**Finding the pressure that gives YTaO4 (P-4m2) a chosen band gap**

The aim here is to find the pressure at which the band gap of YTaO4 (P-4m2) reaches 2.22 eV, to within 0.01 eV. This was done with calculations using PBEsol in VASP. In practice, runs were possible at the following settings and no others: 0, 2.5, 5, 7.5 and 10 GPa.

The search began with a run at 0 GPa, giving 2.32 eV.
The first run used the setting at one end of the available range, and the value it gave was too high. This meant that only the settings on one side of it were left to try, so the next run used 5 GPa, which gave 2.28 eV.
The last two runs, joined by a straight line, point to about 12.5 GPa. At 10 GPa, the closest setting to that, the value is 2.22 eV.
As this falls within the tolerance, no further runs were needed.